Finding the strain along [001] under uniaxial stress that gives Al3AsP2 (Imm2) a target mean nearest-neighbour distance

At which strain along [001] under uniaxial stress does the mean nearest-neighbour distance of Al3AsP2 (Imm2) come to 2.3861 Å, within 0.0004 Å? To answer this, GFN1-xTB calculations are run in tblite at several settings. Runs are available only at the following settings: -1, 0, +1 and +2 %.

The search starts at 0 %, where the result is 2.3882 Å. So far the value is too high. It is known that stretching a crystal usually moves its atoms apart, and this points to -1 % as the next setting. The run there returns 2.3858 Å. The search is complete after two runs, because this value is within the tolerance.